**Screening crystals that contain copper for a target shear modulus**

Which of 16 crystals that contain copper has a shear modulus of 51.47 GPa, within 2.00 GPa? Candidates are calculated one at a time with PBE in GPAW 26.7.0.

The volume per atom of every candidate is known from earlier calculations and is listed below.

\begin{tabular}{lrr}
\hline
candidate & structure & volume per atom (Å³) \\
\hline
Cu4Br3Cl & Pm-3m & 19.232 \\
CuAuSn2 & P-3m1 & 21.435 \\
GaCd2CuS4 & I-42m & 22.502 \\
GaCuTeSe & Cc & 25.416 \\
CuI & wurtzite & 28.517 \\
ZrCdCu2 & Heusler & 16.419 \\
CuCl & zinc blende & 20.129 \\
InCuSeS & Cc & 23.571 \\
Cu3Au & Cu3Au type & 13.669 \\
NbCu & P4/mmm & 15.067 \\
LiCuAgTeS3I & P1 & 24.830 \\
ZrCu2Hg & Heusler & 16.486 \\
CuHg & CsCl type & 16.938 \\
CuRh3 & Cu3Au type & 13.782 \\
Al2CoCu & Heusler & 12.487 \\
CuAu2TeS3I & Cm & 29.088 \\
\hline
\end{tabular}

Earlier results for crystals that contain copper indicate that those with a larger volume per atom mostly have a lower shear modulus, and the search uses this.

First, LiCuAgTeS3I is calculated. Its shear modulus is 9.56 GPa. Next, with a smaller volume per atom: NbCu (15.067 Å³), giving 53.46 GPa. This is the crystal being looked for. The search ends after two runs.